Worked example: the strain along [001] under uniaxial stress at which ZrHfTe2Se2 (P2/m) reaches a given transverse strain

Worked exercise: using r2SCAN+D3(BJ) in VASP, determine the strain along [001] under uniaxial stress for which the transverse strain of ZrHfTe2Se2 (P2/m) equals -0.414 % to within 0.040 %. It should be borne in mind that the computations are limited to -2.4, -1.2, +1.2 and +2.4 %.

The opening run is made at +1.2 %, and it returns -0.214 %.

As the current value is too high and a crystal that is stretched in one direction usually shrinks across it, the search moves to +2.4 %. This gives -0.426 %.

This lies within the tolerance, so we are finished after two runs.

To hit -0.414 % exactly, interpolation between the runs points to a setting of about +2.33 %.